The strain along [001] under uniaxial stress at which MgZnSi2N4 (P2_1) attains a prescribed mean nearest-neighbour distance

The strain along [001] under uniaxial stress is varied until the mean nearest-neighbour distance of MgZnSi2N4 (P2_1) lies within 0.001 Å of 1.827 Å. The mean nearest-neighbour distance is obtained with PBE in VASP. Only the settings -4.5, -3, -1.5 and 0 % are available for calculation.

The first run, at 0 %, gives 1.832 Å.

The last result was too high. The relevant physical fact is that stretching a crystal usually moves its atoms apart. Accordingly, -1.5 % was chosen next. This run gave 1.827 Å. This is within the tolerance. The search is complete.